The objective was an elastic constant C12 of 42.26 GPa, within 8.00 GPa, from one of 13 crystals of space group P-31m. Candidates were calculated one after another in SevenNet with SevenNet-0.

Previously calculated formation energies of the candidates are listed below.

| candidate | formation energy (eV/atom) |
|---|---|
| Sn6O | -0.201 |
| Au5Pb2O6 | -0.339 |
| Nb6AsC5 | -0.327 |
| Cu5Pb2O6 | -0.631 |
| Nb6CN2 | -0.709 |
| Nb6PC5 | -0.426 |
| Ag2SnF6 | -1.839 |
| V6CN2 | -0.847 |
| PbSb2O6 | -1.466 |
| Li2SnF6 | -2.721 |
| Ta6CN2 | -0.807 |
| Hg2SnF6 | -1.650 |
| Na5Pb2O6 | -1.178 |

The choice was guided by earlier results for crystals of space group P-31m, among which a higher formation energy mostly went with a higher elastic constant C12. The first candidate was Li2SnF6, with an elastic constant C12 of 31.50 GPa. Since the value fell short of the target, Ag2SnF6 was chosen for its higher formation energy of -1.839 eV/atom. The result was 41.99 GPa. This crystal matched the requirement, and the search ended after two runs.